Candidates from a set of 9 crystals of space group C2/m are calculated one at a time with PBE0@PBE in GPAW, until one shows a band gap of 3.9 eV within 0.1 eV. All crystal structures are relaxed beforehand with PBEsol.

For every candidate, the mean atomic mass is already known and appears in the following table.

| candidate | mean atomic mass (u) |
|---|---|
| NaTlSb2Te4 | 122.66 |
| Ga4GeO8 | 36.89 |
| NaTlSb2Se4 | 98.35 |
| Zn2As2O7 | 35.69 |
| Sr2ZnTeO6 | 46.42 |
| MgGeO3 | 28.99 |
| Li2YBiS4 | 55.00 |
| NaTlSb2S4 | 74.89 |
| TaNbO5 | 50.55 |

In earlier results for crystals of space group C2/m, the band gap is mostly smaller where the mean atomic mass is higher. This guides which candidate we examine next. The first candidate, Ga4GeO8, gives 4.8 eV. The value exceeds the target, and we choose Li2YBiS4, whose mean atomic mass is higher at 55.00 u. It gives 3.3 eV. A linear estimate from the last two points suggests a mean atomic mass near 47.76 u. The closest remaining candidate is Sr2ZnTeO6, at 46.42 u, giving 3.9 eV. The result identifies this crystal as the one sought.